Choosing biaxial strain in the (001) plane to set the volume per atom of LaAlO3 (cubic perovskite)

I search for the biaxial strain in the (001) plane that brings the volume per atom of LaAlO3 (cubic perovskite) to 10.901 Å³ ± 0.030 Å³, calculating with PET-MAD-S 1.6 in UPET 0.3.1. I can run calculations only at the following settings: -2, -1, 0, +1 and +2 %.

The first run, at 0 %, gives 10.771 Å³. So far the result is too low. Because stretching a crystal usually gives it more volume, the next run used +2 %. It gives 11.057 Å³.

Drawing a straight line through the last two results puts the target near +0.9 %. At +1 %, the nearest setting, I obtain 10.913 Å³. That is within the tolerance, so the search ends here.

The table below lists every run described above, in the order I made them.

```
strain (%),volume per atom (Å³)
0,10.771
2,11.057
1,10.913
```